Using VASP with r2SCAN, we go through 10 crystals of space group R3, one at a time, to find an effective hole mass of 0.8 mₑ within 0.1 mₑ. Earlier work has given us the band gap for all candidates, shown in the following table.

```json
[
  {"candidate": "Si5Ge7", "band gap (eV)": 0.525},
  {"candidate": "AlIn5N6", "band gap (eV)": 0.626},
  {"candidate": "Al2Hg3S6", "band gap (eV)": 1.501},
  {"candidate": "ScIn5N6", "band gap (eV)": 0.916},
  {"candidate": "LuAlGa2S6", "band gap (eV)": 1.578},
  {"candidate": "LuAlGa2Se6", "band gap (eV)": 0.773},
  {"candidate": "LuAlGa2O6", "band gap (eV)": 3.894},
  {"candidate": "Li4TaNb3O12", "band gap (eV)": 3.970},
  {"candidate": "MgZrCdGeO6", "band gap (eV)": 3.744},
  {"candidate": "ZnSn2PbO6", "band gap (eV)": 1.356}
]
```

We let earlier results for crystals of space group R3 guide the choice. In those, the ones with a larger band gap mostly have a larger effective hole mass. Our first calculation is for Si5Ge7, and it gives an effective hole mass of 0.2 mₑ. Too low. We move to Al2Hg3S6, whose band gap is larger at 1.501 eV, and get 0.7 mₑ. That lies close enough to 0.8 mₑ, so this is the crystal the search was meant to find.